To find the biaxial strain in the (10-10) plane that brings the volume per atom of Al3Ga2As5 (R3m) to 23.69 Å³ (within 0.07 Å³), a series of PET-OMat-S calculations was run in UPET. Runs are available only at -4.5, -3, -1.5 and 0 %.

At -4.5 %, the starting point, the result is 22.21 Å³. So far the value is too low, and stretching a crystal usually gives it more volume. On that basis -3 % is next. Outcome: 22.67 Å³. A straight line through the last two runs reaches the target at about +0.3 %. The nearest available setting is 0 %, which gives 23.65 Å³. Since this is within tolerance, the search ends after three runs.